Calculations with PBE in VASP tell us at which biaxial strain in the (0001) plane the in-plane stress of ScGa2InO6 (R3) equals 2.6 GPa within 0.5 GPa. Only the settings -1.5, -0.75, +0.75 and +1.5 % are available for a run, and the search stays within them.

A first run at +1.5 % returns 5.2 GPa. So far the value is too high. We know that more stretching needs more tensile stress. This points to -0.75 % as the next setting, and it yields -2.8 GPa.

From a straight line through the last two points, the target lies at about +0.77 %. The nearest setting, +0.75 %, gives 2.7 GPa. This meets the target of 2.6 GPa within the tolerance, after three runs in total.